## Share of Ag replaced by Au and the volume per atom of YMgAg (P-62m)

Calculations with PBEsol in the unnamed plane-wave code are used to identify the share of Ag replaced by Au that brings the volume per atom of YMgAg (P-62m) to 21.6 Å³, within 0.1 Å³. Results can be obtained at 0, 33.3, 66.7 and 100 %, and at no other settings.

A first calculation is carried out at 33.3 % and returns 22.3 Å³. This value is too high, and a single run does not indicate in which direction to proceed. A second run is therefore made at 0 %, giving 22.6 Å³. The last step went in the wrong direction. The next run is therefore made at 66.7 %, on the other side, and gives 22.0 Å³. Since the previous change was in the right direction but too small, the setting is advanced to 100 %, where the result is 21.6 Å³. The result is therefore close enough to the target of 21.6 Å³, and the search ends after four runs.